This section searches 10 crystals that contain platinum for a Debye temperature of 202.2 K, with a tolerance of 8.0 K. The calculations use PET-OMat-S in UPET and proceed candidate by candidate. The mean atomic mass of every candidate is already known. The table lists it.

```
candidate      structure  mean atomic mass (u)
Ni2PdPt2            Imm2                122.79
Al6Co2NiPtRh2       Imm2                 61.61
Co9Ni2Pt          P4/mmm                 70.24
AgPt7              Fm-3m                184.18
AuPt7              Fm-3m                195.32
LiPt7              Fm-3m                171.56
MnCoNi2Pd2Pt2       Pmmm                104.28
Ta8Pt             I4/mmm                182.52
MnFe2Ni4Pt          Pmm2                 74.56
Pt2Bi3          P6_3/mmc                203.42
```

Among crystals that contain platinum, a higher mean atomic mass has in earlier results mostly gone together with a lower Debye temperature. The search draws on this tendency. Starting with Pt2Bi3, we obtain 140.3 K. The result falls short of the target. We therefore turn to LiPt7, whose mean atomic mass of 171.56 u is lower. Its value is 260.7 K. A linear estimate gives a mean atomic mass of about 187.04 u for the target. Of the candidates left, AgPt7 lies closest, at 184.18 u. It gives 226.9 K. The last two results define a straight line. It reaches the target at a mean atomic mass of roughly 193.40 u, so AuPt7, at 195.32 u, is next. Its value is 197.8 K. The result for AuPt7, 197.8 K, meets the target. In total, four runs were needed.